W3MoO12 (Pmmm): finding the biaxial strain in the (010) plane that gives a chosen mean nearest-neighbour distance

For W3MoO12 (Pmmm) I wanted the biaxial strain in the (010) plane at which the mean nearest-neighbour distance reaches 1.899 Å, within 0.001 Å. I searched for it with PET-MAD-S 1.6 calculations in UPET. The available settings are -1.6, -0.8, 0, +0.8 and +1.6 %. No runs are possible between or beyond these values.

The first run, at 0 %, gave 1.895 Å. The current value is too low. Stretching a crystal usually moves its atoms apart, so I chose +1.6 % as the next setting. It gave 1.905 Å.

Following a straight line through the last two runs leads to about +0.64 %. The nearest available setting, +0.8 %, gave 1.900 Å. The value of 1.900 Å at +0.8 % is close enough to 1.899 Å. In total I needed three runs.